A target density of 8.409 g/cm³, with a tolerance of 0.010 g/cm³, is set for Hg3SO6 (P3_121). The required biaxial strain in the (0001) plane is located by calculations with r2SCAN+D3(BJ) in VASP. Runs are possible only at the following settings: -1.2, 0, +1.2 and +2.4 %.

The first run, at +2.4 %, gives 8.183 g/cm³. Because stretching a crystal usually lowers its density, and the value so far is too low, the search was moved to 0 %. A value of 8.328 g/cm³ was found. From a straight line through the two most recent results, the target is expected near -1.3 %. At -1.2 %, the closest available setting, 8.413 g/cm³ is obtained. The tolerance is met, and the search is concluded after three runs.